The task was to find a crystal with a mean nearest-neighbour distance of 2.04 Å, within 0.03 Å, among 14 crystals of two elements. Calculations used PBEsol in VASP, one crystal after another.

Each candidate came with a known mean atomic mass, shown below.

| candidate | structure | mean atomic mass (u) |
|---|---|---|
| CdF2 | P6_222 | 50.1 |
| Ag3Au | P-6m2 | 130.1 |
| Ir3Si2 | P-3m1 | 126.6 |
| PdPb4 | Ccce | 187.0 |
| Co2B | Pnma | 42.9 |
| HfP2 | P6/mmm | 80.1 |
| Mg2Pt | antifluorite | 81.2 |
| AuSn3 | Cu3Au type | 138.3 |
| YPt | Pnma | 142.0 |
| KO2 | I4/mmm | 23.7 |
| GaBi | zinc blende | 139.4 |
| Ru4N | Pm-3m | 83.7 |
| LuOs2 | P6_3/mmc | 185.1 |
| CdAg2 | I4/mmm | 109.4 |

For crystals of two elements, earlier data linked mean atomic mass and mean nearest-neighbour distance. A higher mean atomic mass mostly came with a larger mean nearest-neighbour distance. That guided which candidate we tried. A first calculation on Mg2Pt gave a mean nearest-neighbour distance of 2.69 Å. Too high. The next candidate needed a lower mean atomic mass. KO2 had 23.7 u and gave 1.76 Å. The linear estimate gave a mean atomic mass of about 41.0 u. Co2B, at 42.9 u, was the nearest candidate left. Its result was 2.03 Å. That was within the tolerance, so this crystal was the one sought. No more crystals were tried.